### Search over share of Te replaced by S for the target density of HgTe (zinc blende)

At what share of Te replaced by S does the density of HgTe (zinc blende) reach 7.79 g/cm³, within 0.01 g/cm³? Calculations with PBEsol in VASP were used to find out. Bear in mind that we can only look at 0, 25, 50, 75 and 100 %, since those are the settings for which runs can be done here.

A first calculation at 25 % yields 7.85 g/cm³.

Too high so far, and one point is not enough to choose a direction. The second run, at 75 %, gives 7.70 g/cm³.

A straight line through the last two runs reaches the target at about 45 %. The nearest available setting is 50 %, which gives 7.79 g/cm³.

That is close enough to the target of 7.79 g/cm³, and the search ends.

All runs mentioned so far are collected in the following table, in the order they were carried out.

```
share replaced (%)  density (g/cm³)
25                             7.85
75                             7.70
50                             7.79
```